Question: at which biaxial strain in the (11-20) plane does the density of Ni3Au3Sn2 (R-3m) reach 12.449 g/cm³, within 0.010 g/cm³? Calculations with PET-OMat-S in UPET answer it. Runs are possible only at -1.5, -0.75, 0, +0.75 and +1.5 %.

The search starts at 0 %, which gives 12.512 g/cm³. Stretching a crystal usually lowers its density. With the current value too high, the next setting is +1.5 %, which yields 12.403 g/cm³. A straight line through the two latest runs hits the target at about +0.87 %. At +0.75 %, the nearest available setting, the result is 12.453 g/cm³. The target, 12.449 g/cm³, is reached within tolerance, so the search ends here after three runs.